The aim was to find the strain along [0001] under uniaxial stress that brings the uniaxial stress of CdHgS2 (P3m1) to −1.018 GPa, within a tolerance of 0.100 GPa, on the basis of PBEsol calculations carried out in VASP 6.6.1. Runs can be carried out only at -2, -1, +1 and +2 %, with no intermediate settings.

Starting at +1 %, we obtain 0.665 GPa. It is known that more stretching needs more tensile stress. As the value reached so far is too high, the search moves to the side this points to, where −2 % gives −1.275 GPa. The results at −2 % and +1 % enclose the target, so we continued at −1 % between them, which gives −0.644 GPa. No available setting reproduces −1.018 GPa within the tolerance. The results for the neighbouring settings −2 % and −1 % enclose the target, and the one for −2 %, −1.275 GPa, comes closest. Interpolating linearly between them places the target at about −1.6 %.

For completeness, every run discussed in this section is collected in the following table in chronological order.

```json
[
  {"strain (%)": 1, "uniaxial stress (GPa)": 0.665},
  {"strain (%)": -2, "uniaxial stress (GPa)": -1.275},
  {"strain (%)": -1, "uniaxial stress (GPa)": -0.644}
]
```